Among 12 crystals of three elements, a crystal with a transverse speed of sound within 0.070 km/s of 2.751 km/s is sought. Each candidate is calculated in turn with PET-OMat-S, using UPET 0.3.1.

For each candidate, the mean nearest-neighbour distance from earlier calculations is given in the table.

| candidate | mean nearest-neighbour distance (Å) |
|---|---|
| GdCuSb (P6_3/mmc) | 2.7655 |
| NaAsSe2 (R-3m) | 2.8099 |
| CdSnS2 (Pmmm) | 2.7891 |
| CsLaS2 (R-3m) | 3.0875 |
| TaSi2C3 (I-4m2) | 1.9387 |
| Mg3FeS8 (R-3) | 2.2421 |
| Ni5Pt3Si4 (P3m1) | 2.3580 |
| Zr3BiN (Cmcm) | 2.4434 |
| TaNbC2 (P4/mmm) | 2.2450 |
| NiMoGe4 (R-3m) | 2.5002 |
| MoSi2C3 (Imm2) | 1.9110 |
| CoNi2Pt (R3m) | 2.5062 |

Among crystals of three elements, a larger mean nearest-neighbour distance has mostly gone with a lower transverse speed of sound in earlier results, and the search uses this as a guide.

For the first candidate, Mg3FeS8, the transverse speed of sound comes out as 3.869 km/s. This lies above the target. With its larger mean nearest-neighbour distance of 2.7891 Å, CdSnS2 is calculated next and gives 2.111 km/s. From a straight line through the two latest results, the target corresponds to a mean nearest-neighbour distance of roughly 2.5900 Å. Among the remaining crystals, CoNi2Pt (2.5062 Å) is closest. Its result is 2.788 km/s. With a result inside the tolerance, this is the crystal sought, found after three runs.